Finding the pressure that gives Al3Ga2P5 (I-4m2) a chosen change in volume per atom

The pressure is adjusted until the change in volume per atom of Al3Ga2P5 (I-4m2) lies within 0.200 % of -6.329 %. Each run uses PBE as implemented in VASP. Runs could be carried out at 1.5, 3, 4.5 and 6 GPa and at no other setting.

The search begins at 3 GPa, which gives -3.406 %.
This value is too high. A single run does not show which way to go, so a second run is made at 4.5 GPa. It gives -4.906 %.
A linear estimate from the last two results points to about 5.9 GPa. The run at 6 GPa, the closest available setting, gives -6.295 %.
With this result, the target of -6.329 % is met within the tolerance. The search is complete.

All runs are collected in the following table. They appear in the order in which they were carried out.

| pressure (GPa) | change in volume (%) |
|---|---|
| 3 | -3.406 |
| 4.5 | -4.906 |
| 6 | -6.295 |